**Finding the right minimum direct gap among crystals that contain chlorine**

This search goes through 14 crystals that contain chlorine looking for a minimum direct gap of 9.0 eV (tolerance 0.2 eV). Each candidate is calculated on its own, using G0W0@LDA in ABINIT. Structures come from an earlier relaxation with r2SCAN.

The candidates with their known mean atomic mass:

```
candidate	structure	mean atomic mass (u)
KCl	rock salt	37
RbCl	rock salt	60
CsPbCl3	cubic perovskite	89
Ba2TlPCl2	P-6m2	97
PbCl2	rutile	93
LiCl	rock salt	21
TlCl	rock salt	120
CsGeCl3	cubic perovskite	62
CsPbBr2Cl	P4/mmm	107
CaCl2	rutile	37
NaCl	rock salt	29
InCl	rock salt	75
NaCdCl3	cubic perovskite	48
CsCdCl3	cubic perovskite	70
```

Earlier work on crystals that contain chlorine suggests a rule of thumb: where the mean atomic mass is higher, the minimum direct gap is mostly smaller. We follow it here.

The first run is NaCl, giving 8.1 eV. Below target. Next is LiCl, with a lower mean atomic mass (21 u). Result: 9.0 eV. This is the crystal we were looking for, found after two runs.